**Setting the transverse strain of LaAlO3 (cubic perovskite) by strain along [111] under uniaxial stress**

I ran PBE in SIESTA 5.4.2 to find the strain along [111] under uniaxial stress at which LaAlO3 (cubic perovskite) reaches a transverse strain of 0.274 %. The tolerance was 0.030 %. I can only run it at -1.6, -0.8, +0.8 and +1.6 %.

I started at -0.8 %. That gives 0.137 %. Right now the value is too low. Since a crystal that is stretched in one direction usually shrinks across it, I moved to -1.6 %. The value there is 0.269 %. This is close enough to 0.274 %. The search ends after two runs.